Target: a minimum direct gap of 4.103 eV ± 0.020 eV for HfSnO4 (Cmmm). Setting varied: strain along [100] under uniaxial stress. Method: HSE06@PBE in GPAW. Crystal structures were taken from earlier PBEsol relaxations. Runs are available only at -2.4, -1.2, 0, +1.2 and +2.4 %.

The search starts at -2.4 %, where the value is 4.350 eV. The starting run, at the edge of the range, returned a value above the target. This leaves settings on a single side. The run with -1.2 % follows and yields 4.264 eV. A straight line through the last two runs reaches the target at about +1.0 %. The nearest available setting, +1.2 %, gives 4.094 eV. The value falls inside the tolerance, and the search ends here.

The following table gives every run in the sequence in which it was carried out.

| strain (%) | minimum direct gap (eV) |
|---|---|
| -2.4 | 4.350 |
| -1.2 | 4.264 |
| 1.2 | 4.094 |